This section describes a search for the pressure that brings the volume per atom of MgZn (CsCl type) to 16.06 Å³, within a tolerance of 0.09 Å³. All runs used AM05 in ABINIT 10.8.3. Runs could be performed only at 0, 2.5, 5 and 7.5 GPa.

We started at 0 GPa, which gives 17.36 Å³.

Our value is too high. We know that pressure lowers the volume per atom, so the next setting to try is 2.5 GPa, and it yields 16.65 Å³.

A straight line through the last two runs reaches the target at about 4.6 GPa. The nearest available setting is 5 GPa, which gives 16.07 Å³.

This is within the tolerance, so the search is complete.